### Progress on adjusting biaxial strain in the (001) plane to bring the band gap of WTeS (Pm) to a target value

We want to find the biaxial strain in the (001) plane at which the band gap of WTeS (Pm) comes to 0.60 eV, to within 0.03 eV, using LDA calculations in PySCF. We did not relax the structures with the same method. They had been relaxed with rev-vdW-DF2 before these calculations. The available settings are -1, 0, +1 and +2 %, and any answer must come from this list.

The search begins at 0 %, with a result of 0.52 eV.

The result falls short of the target, but one run alone cannot show which way to move. We therefore ran +1 %, which gives 0.34 eV.

The direction was wrong. On the other side, at -1 %, the result is 0.66 eV.

No available setting meets the tolerance. The neighbours -1 % and 0 % bracket the target of 0.60 eV, yet both miss it. Of the two, -1 % comes closest with 0.66 eV, and interpolating linearly between them puts the target near -0.6 %.